This section follows a search for the share of O replaced by S that brings the formation energy of CdAl2O4 (spinel) to −1.2576 eV/atom, with a tolerance of 0.0400 eV/atom, based on r2SCAN runs in VASP 6.6.1. Runs are available at 0, 25, 50, 87.5 and 100 % and at no other settings, which means the setting in question can only be one of these.

The initial run is made at 25 % and gives −2.1547 eV/atom. The result falls short of the target, and a second point is needed to tell which way to move. At 0 %, the value is −2.7359 eV/atom. From a straight line through the last two runs, the target should be reached at about 64 %. The next run is therefore made at 50 %, the nearest setting available, and gives −1.7265 eV/atom. Drawing a straight line through the two most recent points puts the target at roughly 73 %, and the run at 87.5 %, the nearest available setting, yields −1.2511 eV/atom. Since the value is within the tolerance, the search ends at this run, having used four runs in total.

For reference, the runs discussed so far are listed below in chronological order.

| share replaced (%) | formation energy (eV/atom) |
|---|---|
| 25 | −2.1547 |
| 0 | −2.7359 |
| 50 | −1.7265 |
| 87.5 | −1.2511 |